Among 15 crystals of four elements, one with an elastic constant C11 of 354 GPa within 10 GPa is sought. PET-OMAD-S calculations in UPET treat one candidate at a time. The following values of volume per atom come from earlier calculations on the candidates.

| candidate | structure | volume per atom (Å³) |
|---|---|---|
| Ga4SbP2N | P-4m2 | 19.258 |
| La2ZnNiSe6 | R-3 | 21.765 |
| ZrCu2WO6 | R-3 | 11.105 |
| Ti2VCN2 | I4/mmm | 9.159 |
| Ga4In3As5N2 | R3m | 21.324 |
| GaInB2N4 | I-4 | 8.916 |
| TaNbV2O10 | P4 | 13.248 |
| Ba2HfTiO6 | Fm-3m | 13.389 |
| AlGaAg2S4 | I-4 | 20.816 |
| Rb2AgBiBr6 | P4/mmm | 35.938 |
| ZrHf2Nb2N5 | R3m | 11.084 |
| MgSnTeSe | R3m | 25.993 |
| Al2InAs2P | P3m1 | 23.704 |
| ScAl2BiN4 | R-3m | 10.896 |
| ZrSi2SnC2 | P3m1 | 15.463 |

The candidates are crystals of four elements. Earlier results for crystals of four elements indicate that a larger volume per atom mostly comes with a lower elastic constant C11, and this guides which candidate is tried.

The search begins with Ba2HfTiO6, whose elastic constant C11 comes out at 303 GPa.

The next candidate, ScAl2BiN4, has a smaller volume per atom of 10.896 Å³ and gives 363 GPa.

With this result the crystal meets the target of 354 GPa, after two runs in all.